The volume per atom of Ti3SiB2 (P6_3/mmc) is to be brought to 13.245 Å³, within 0.010 Å³, by choosing the biaxial strain in the (0001) plane. Each run is a CHGNet 0.3.0 calculation in the chgnet package. The available settings are -1.6, -0.8, 0, +0.8 and +1.6 %. Runs cannot be performed anywhere else.

Starting at 0 %, the calculation gives 13.078 Å³.

The current result is too low. Given that stretching a crystal usually gives it more volume, +1.6 % is the sensible next choice, and it yields 13.238 Å³. This falls within the tolerance, which ends the search.